Choosing the share of O replaced by N that gives Si2GeO6 (C2) a wanted gap between filled and empty levels

The question here is at which share of O replaced by N the gap between filled and empty levels of Si2GeO6 (C2) reaches 1.063 eV, within 0.010 eV, and we answer it with PBE calculations in the unnamed plane-wave code. Now, runs can be done at 0, 2.78, 4.17 and 16.67 %, but not at any other setting.

Beginning at 2.78 %, the result is 1.090 eV. We're too high, and we need a second point to see the trend, so we run at 16.67 %. The result is 0.759 eV. The linear estimate from the last two runs is about 3.9 %. We take 4.17 %, as close as we can get, which gives 1.060 eV. That result is within the tolerance, and the search ends.